This section looks for a crystal among 11 crystals of space group C2 whose band gap is 1.7 eV, within 0.1 eV. Candidates are calculated one after another with PBE in the unnamed code.

Earlier calculations give the formation energy for every candidate, as listed here.

```
candidate,formation energy (eV/atom)
ScInN2,-0.73
CoNiCuRh,0.09
Ge3SnF8,-2.14
LuScTa2O8,-3.16
Ga6SbAs2P3,-0.32
Y2Sc3AlN6,-1.58
YScTa2O8,-3.18
Sc4AlGaN6,-1.39
HfSi4Ge2SnO16,-2.33
Mg2Zn3CdO6,-1.73
GaAuGeTe2Se2,-0.24
```

Among crystals of space group C2, a higher formation energy has mostly gone with a smaller band gap in earlier results, and the search uses this as a guide.

The search begins with CoNiCuRh, which gives 0.0 eV. Since the value is below the target, a candidate with a lower formation energy is chosen: ScInN2, at -0.73 eV/atom. Its result is 1.7 eV. Here the search is complete. This is the crystal that matches 1.7 eV.